The question is: what biaxial strain in the (0001) plane brings the band gap of Bi2Se3 (R-3m) to 0.67 eV, to within 0.01 eV? The calculations use mBJ in VASP 6.6.1. All structures had first been relaxed with PBE+D3(BJ). The properties were then calculated with another method. The available settings are -0.8, 0, +0.8 and +1.6 %. Values between them cannot be run.

Run 1 is at 0 % and gives 0.63 eV. The result is too low, and one point does not give a direction. A second run at +1.6 % gives 0.54 eV. A linear estimate from the last two runs puts the target near -0.71 %. We use the closest available setting, -0.8 %. It gives 0.68 eV. The result meets the target of 0.67 eV within the tolerance. The search stops here.

For reference, the runs described so far are given below in the order of calculation.

```
strain (%),band gap (eV)
0,0.63
1.6,0.54
-0.8,0.68
```